Here we search for one setting. What biaxial strain in the (11-20) plane brings the minimum direct gap of ScGaO3 (P6_3/mmc) to 3.694 eV? We accept any result within 0.030 eV. The runs use VASP 6.6.1 with LAK. The structures used here were not relaxed with the same method. They had been relaxed with r2SCAN first. Runs are possible at -2.4, -1.2, 0, +1.2 and +2.4 %, and at no other setting.

Our starting point is 0 %. There the value is 4.012 eV. The value is above the target. With a single point we cannot yet see the direction. We try -2.4 %. The result is 4.249 eV. Draw a straight line through the last two runs. It reaches the target at about +3.2 %. The nearest available setting is +2.4 %. It gives 3.710 eV. This is within the tolerance, and the search ends. In total we made three runs.